This section finds the strain along [11-20] under uniaxial stress giving MgCdS2 (R-3m) a volume per atom of 19.347 Å³, within 0.010 Å³, using SevenNet-l3i5 calculations in SevenNet 0.13.0. Calculations are available only at -2.4, -1.6, -0.8 and 0 %.

Starting value: 19.487 Å³ at 0 %. -0.8 % is chosen next. The value so far is too high, and stretching a crystal usually gives it more volume. The run with -0.8 % gives 19.420 Å³. A straight line through the last two runs reaches the target at about -1.67 %. The nearest available setting is -1.6 %, which gives 19.352 Å³. This value meets the target within the tolerance, and the search is finished after three runs.